The question addressed is at which isotropic strain the pressure of BeSe (zinc blende) comes to 3 GPa, within 1 GPa. It is answered with PBEsol calculations in the unnamed code. No settings other than -1.99, -0.91, +0.61 and +5.35 % can be used for runs.

The first run, at +0.61 %, gives -1 GPa.

The value obtained so far is too low. Since compressing the lattice raises the pressure, -0.91 % was run next, and 2 GPa was obtained.

With this, 3 GPa is reached within the tolerance, and no further setting is tried.